Finding the pressure that gives WS2 (R3m) a chosen lattice parameter c

The aim is a lattice parameter c of 17.485 Å for WS2 (R3m), within 0.010 Å, and the setting to vary is the pressure. Each run is a PET-OMAD-S+D3(BJ) calculation in UPET. For this question I work with the settings 0, 0.5, 1 and 1.5 GPa only, because those are the ones at which a run can be done.

My first calculation is at 0 GPa. It gives 17.565 Å.

The current result is too high. I use the fact that pressure usually shortens the lattice parameters, so 1 GPa is the natural next step. It gives 17.424 Å.

Drawing a straight line through the last two results, I expect the target near 0.57 GPa. I take the closest available setting, 0.5 GPa, and get 17.491 Å.

This is near enough to 17.485 Å, and the search is finished.